Selecting crystals of four elements by their Debye temperature: a worked example

The question is which of 10 crystals of four elements reaches a Debye temperature of 256.0 K, to within 10.0 K. Each candidate is calculated separately with SevenNet-l3i5, using SevenNet.

Each candidate's volume per atom is known from earlier calculations. The values are:

| candidate | structure | volume per atom (Å³) |
|---|---|---|
| Cr2WMoN4 | P3m1 | 9.352 |
| Zr4Ti4Ag3Au | I4mm | 19.397 |
| NbWSiC | R3m | 13.641 |
| MgZn2CdO4 | Amm2 | 14.063 |
| Mn4Hg2TeSe5 | P3m1 | 28.504 |
| NbAlWC | P-6m2 | 14.201 |
| HfTiCN | P3m1 | 11.206 |
| CoHgAsBr | P3m1 | 23.706 |
| Sr2PtSO6 | C2/m | 14.481 |
| La2YAg3O6 | C2/m | 18.882 |

To decide which candidate to try, we use what is known about crystals of four elements. Earlier results show that those with a larger volume per atom mostly have a lower Debye temperature.

First, HfTiCN is calculated. The result is a Debye temperature of 541.0 K. To lower the result, we choose a larger volume per atom. The candidate CoHgAsBr (23.706 Å³) gives 116.7 K. Linear estimate from the last two results: volume per atom about 19.602 Å³. The nearest remaining candidate, Zr4Ti4Ag3Au at 19.397 Å³, gives 253.2 K. This result is within the tolerance, so this is the crystal being sought.